For Mg5Hg3SeS7 (P3m1), we search for the biaxial strain in the (0001) plane that gives an in-plane stress of −0.989 GPa within 0.200 GPa. The runs use r2SCAN in VASP 6.6.1. Calculations are available only at -2, -1, +1 and +2 %.

The search begins at −2 %, with a result of −1.950 GPa. So far the value is too low. The next setting is +1 %, chosen because more stretching needs more tensile stress. It gives 0.950 GPa. A straight line through the last two points meets the target near −1.0 %. We take −1 %, the nearest setting, which gives −0.961 GPa. The tolerance is met, and the search ends here.